For Cs2SiCl2F4 (I4/mmm), the density depends on the biaxial strain in the (110) plane. Runs with PBEsol in VASP find the biaxial strain in the (110) plane that gives 3.584 g/cm³, within 0.005 g/cm³. Calculations can be done at -1, -0.5, 0, +0.5 and +1 % and at no other setting.

The first run, at 0 %, gives 3.631 g/cm³.

Result so far: too high. From physics, stretching a crystal usually lowers its density. The search therefore continues with +1 %, which gives 3.586 g/cm³. This is close enough. The search stops.